Finding the strain along [1-100] under uniaxial stress that gives AlInO3 (R3c) the wanted minimum direct gap

Question for this entry: at which strain along [1-100] under uniaxial stress does the minimum direct gap of AlInO3 (R3c) come to 3.99 eV (within 0.01 eV)? I answer it with HSE06@PBE runs in GPAW 26.7.0. The structures are not relaxed at this level. I took them from a PBEsol relaxation done beforehand. The settings open to me are -1, 0, +1 and +2 %, and nothing else.

Starting at 0 %, I get 4.08 eV. Too high. With a single point I cannot tell the direction, so I tried +1 % as well and got 4.04 eV. The last two runs, joined by a straight line, point to about +2.2 %. The closest I can take is +2 %, which gives 3.99 eV. Close enough to 3.99 eV. Search done.